## A search of crystals that contain aluminium for a target Young's modulus

Here we search 10 crystals that contain aluminium for one with a Young's modulus of 76.94 GPa, accepting a deviation of 9.00 GPa. The calculations, made one candidate at a time, use PBEsol in Quantum ESPRESSO.

For each candidate, the formation energy is known from earlier calculations and is shown below.

\begin{tabular}{lrr}
\hline
candidate & structure & formation energy (eV/atom) \\
\hline
CaAlSiH & P3m1 & -0.435 \\
Al4PN3 & P3m1 & -1.032 \\
Al2InNi3 & P-3m1 & -0.446 \\
GaAlP2 & R3m & -0.490 \\
Al2NiCu & Heusler & -0.447 \\
ScAl3O6 & R3 & -3.196 \\
Al4As3P & P-4m2 & -0.468 \\
AlAu3 & Cu3Au type & -0.213 \\
Y2ScAlN4 & R-3m & -1.677 \\
AlIn2As3 & P-3m1 & -0.110 \\
\hline
\end{tabular}

Earlier results for crystals that contain aluminium show that those with a higher formation energy mostly have a lower Young's modulus. We use this trend to guide our choice.

For the first run we choose GaAlP2, and obtain 123.69 GPa.

This is too high, so we next choose a crystal with a higher formation energy: AlAu3, whose formation energy is −0.213 eV/atom. It gives 75.52 GPa.

This crystal meets the target within the tolerance, which concludes the search.